# How the biaxial strain in the (11-20) plane can bring Sr3ZrTi2O9 (P-3m1) to a wanted in-plane stress

The aim of this part is to find the biaxial strain in the (11-20) plane at which the in-plane stress of Sr3ZrTi2O9 (P-3m1) reaches 2.5 GPa, to within 0.5 GPa, using PBEsol calculations in VASP. Only the settings -1.5, -0.75, +0.75 and +1.5 % were available for the runs.

At −1.5 %, the first calculation gives −5.4 GPa.

Physics gives a clear hint here: more stretching needs more tensile stress. With the value too low, the next setting to try was +0.75 %, and it produced 2.4 GPa. As this falls within the allowed deviation from 2.5 GPa, the search stopped here, having taken two runs in total.